**Setting the volume per atom of WSnO5 (Pm) through the pressure**

I search for the pressure that gives WSnO5 (Pm) a volume per atom of 12.8 Å³, within 0.1 Å³. The runs use PBE in VASP. Keep in mind that the setup allows 0, 5, 10, 15 and 20 GPa and nothing else.

My first run is at 5 GPa. It gives 13.3 Å³. At this point the result is too high, and pressure lowers the volume per atom. That points to 15 GPa, and the run there gives 12.4 Å³. A straight line through the last two results points to about 10.6 GPa. I run 10 GPa, the closest setting available, and it gives 12.8 Å³. This meets the target 12.8 Å³ within the tolerance, so no further runs are needed.

Here are all of those runs in one table, in the order I made them.

```json
[
  {"pressure (GPa)": 5, "volume per atom (Å³)": 13.3},
  {"pressure (GPa)": 15, "volume per atom (Å³)": 12.4},
  {"pressure (GPa)": 10, "volume per atom (Å³)": 12.8}
]
```